Search among crystals that contain aluminium for a target formation energy

The target was a formation energy of -0.355 eV/atom, within 0.030 eV/atom, among 12 crystals that contain aluminium. Calculations used PBE in VASP, one candidate at a time. Known values of the mean atomic mass for the candidates were as follows.

| candidate | structure | mean atomic mass (u) |
|---|---|---|
| AlNiCu2 | P3m1 | 53.19 |
| TiAl6Mo | C2/m | 38.21 |
| Al2Ga3Sb5 | I-4m2 | 87.19 |
| Li2AlGaGe2 | R3m | 42.64 |
| NdAlGe | I4_1md | 81.28 |
| Ta2AlCu | P4/mmm | 113.11 |
| Al5Mo | R-3c | 38.48 |
| Al2In3As2P3 | Cm | 64.12 |
| AlIn | Imma | 70.90 |
| AlCo2Ag2Sb | P3m1 | 80.39 |
| Al5Sb3As2 | R3m | 65.00 |
| GaAl3N4 | P3m1 | 25.84 |

Earlier results for crystals that contain aluminium showed that those with a higher mean atomic mass mostly had a higher formation energy. This trend guided the choice of candidates.

First, AlCo2Ag2Sb was calculated. Its formation energy came out as 0.107 eV/atom. Since the value exceeded the target, AlNiCu2 was chosen for its lower mean atomic mass of 53.19 u. Its result was -0.116 eV/atom. The result lay above the target. The next candidate, TiAl6Mo, had a lower mean atomic mass (38.21 u) and gave -0.368 eV/atom. This crystal met the target, so the search stopped here.